The pressure giving a volume per atom of 18.803 Å³ ± 0.100 Å³ for HgBiO2 (P6_3/mmc) is sought. Runs are made with MACE-MPA-0 in MACE. Only the settings 0, 1.5, 3 and 6 GPa are available for calculation.

A first run at 0 GPa gives 19.888 Å³. The value so far is too high. Since pressure lowers the volume per atom, the next setting was taken on the side this indicates: 1.5 GPa, which gave 19.508 Å³. A straight line through the last two runs reaches the target at about 4.3 GPa. The nearest available setting, 3 GPa, gives 19.161 Å³. The last two runs, joined by a straight line, put the target near 4.5 GPa. At 6 GPa, the nearest available setting, 18.531 Å³ is obtained. No setting meets the tolerance. The target of 18.803 Å³ lies between the results for 3 GPa and 6 GPa, which are neighbouring settings, but neither result is close enough. The closest is 6 GPa, with 18.531 Å³. A straight line between the two results reaches the target at about 4.7 GPa.

A record of all runs, in chronological order, is given below.

| pressure (GPa) | volume per atom (Å³) |
|---|---|
| 0 | 19.888 |
| 1.5 | 19.508 |
| 3 | 19.161 |
| 6 | 18.531 |